### The maximum zone-centre phonon frequency without LO shift of crystals of space group P3m1: a screening study

Here the question is which of 11 crystals of space group P3m1 reaches a maximum zone-centre phonon frequency without LO shift of 673.28 cm⁻¹, give or take 10.00 cm⁻¹. The maximum zone-centre phonon frequency without LO shift is computed for one candidate at a time, with LDA in VASP 6.6.1. For each candidate, the bulk modulus is available from earlier calculations:

| candidate | bulk modulus (GPa) |
|---|---|
| BeCdSeS | 70.5 |
| Mg2ZnCdO4 | 135.5 |
| In3AsP2 | 67.3 |
| GaInN2 | 166.2 |
| Al3NiPd | 149.1 |
| Al6SbAs5 | 70.9 |
| Ga3AsP2 | 84.6 |
| MgZnO2 | 145.6 |
| TiSi3C4 | 211.0 |
| Al2SbAs | 63.6 |
| Al3AsP2 | 84.5 |

Among crystals of space group P3m1, a higher bulk modulus has mostly gone with a higher maximum zone-centre phonon frequency without LO shift in earlier results. This guides which candidate to try next.

We start with Mg2ZnCdO4, which gives 647.10 cm⁻¹.

Since the result is below the target, the next candidate should have a higher bulk modulus. We choose MgZnO2 (145.6 GPa), which gives 560.27 cm⁻¹.

This goes against the rule: MgZnO2 is further from the target, not closer. The bulk modulus evidently does not decide everything, and the search goes on. Because the last result is too low, the next choice is GaInN2, a crystal with a higher bulk modulus (166.2 GPa). It gives 666.40 cm⁻¹.

After three runs, GaInN2 gives 666.40 cm⁻¹, which meets the target of 673.28 cm⁻¹.